Among 11 crystals of space group Cmcm, I searched for one with an effective hole mass of 0.44 mₑ, within 0.07 mₑ. The calculations used PBE in VASP, one candidate per run.

From earlier calculations we have the minimum direct gap for each candidate:

\begin{tabular}{lr}
\hline
candidate & minimum direct gap (eV) \\
\hline
SrMgTeO & 1.68 \\
KZrAuS3 & 0.68 \\
CsInCl2 & 1.98 \\
Y3TaO7 & 3.59 \\
AsPO4 & 1.52 \\
CaTi2PbO6 & 1.28 \\
Na2WO4 & 4.58 \\
Lu3NbO7 & 2.94 \\
KLiZrS3 & 1.59 \\
SrZnTeO & 1.35 \\
TlPbI3 & 2.16 \\
\hline
\end{tabular}

Earlier results for crystals of space group Cmcm show that those with a larger minimum direct gap mostly have a larger effective hole mass. I used that to choose among the candidates. The first candidate is SrZnTeO. Its effective hole mass comes out as 0.25 mₑ. The result is below the target. I moved to a crystal with a larger minimum direct gap, KLiZrS3 with 1.59 eV. It comes out at 0.48 mₑ. So this is the crystal that meets 0.44 mₑ.